## Screening crystals that contain germanium for a target minimum optical phonon frequency

Which of 11 crystals that contain germanium has a minimum optical phonon frequency of 163.32 cm⁻¹, within 6.00 cm⁻¹? To find out, we calculate the minimum optical phonon frequency of one candidate after another with PBEsol in Quantum ESPRESSO 7.5.

The following table lists the bulk modulus of each candidate, taken from earlier calculations.

| candidate | structure | bulk modulus (GPa) |
|---|---|---|
| TiPtGe | half-Heusler | 168 |
| Hf5GeN8 | F-43m | 223 |
| HfSi4GeN8 | F-43m | 263 |
| HfGeO4 | I4_1/a | 233 |
| PtGe2 | fluorite | 133 |
| CsGeCl3 | R3m | 13 |
| CaCo2Ge2 | I4/mmm | 110 |
| SiGe2Pb | P-4m2 | 56 |
| LiGeBSe4 | I-4 | 35 |
| VSiGe | I4mm | 165 |
| SrAg2Ge2 | I4/mmm | 73 |

In earlier results for crystals that contain germanium, crystals with a higher bulk modulus were mostly found to have a higher minimum optical phonon frequency. This is taken into account when selecting the next candidate. We start with VSiGe, which gives 219.96 cm⁻¹. To bring the value down, we go to a lower bulk modulus. The candidate SrAg2Ge2, at 73 GPa, gives 58.48 cm⁻¹. From a linear estimate through the last two results, the target lies near a bulk modulus of 133 GPa. The closest remaining candidate is PtGe2, at 133 GPa, which gives 165.74 cm⁻¹. This is the crystal that was looked for, so the search ends here.